Search for a chosen mean nearest-neighbour distance among crystals that contain tin

Which of 16 crystals that contain tin has a mean nearest-neighbour distance of 3.0842 Å, within 0.0200 Å? The mean nearest-neighbour distance is calculated for one candidate at a time, with PBE+U in VASP 6.6.1.

For all candidates, the mean atomic mass is known in advance. The values are as follows.

```
candidate	structure	mean atomic mass (u)
Mg2SiSnO6	R3	29
TiSnPb2O6	P4/mmm	68
SnO2	P6_222	50
BaHf2SnO6	P4/mmm	71
SrZr2SnO6	P4/mmm	48
Si3SnO8	Cmmm	28
Ti2SnPb3O9	P4/mmm	65
Si2GeSnO8	P-4m2	31
Sn2TeS	P4/mmm	99
BaTi2SnO6	P4/mmm	45
BaTiSnPbO6	F-43m	61
TiSi2SnO8	P-4m2	29
BaAl2SnO6	R32	41
BaZr2SnO6	P4/mmm	53
MnSnO3	R-3	44
ZrSnO3	cubic perovskite	52
```

The search was guided by earlier results for crystals that contain tin. In these, the mean nearest-neighbour distance is mostly larger where the mean atomic mass is higher.

The first calculation, for Si2GeSnO8, gives 1.6541 Å.

This lies below the target. A higher mean atomic mass is needed. Sn2TeS has 99 u and gives 3.0783 Å.

The crystal meets the condition. The search took two runs.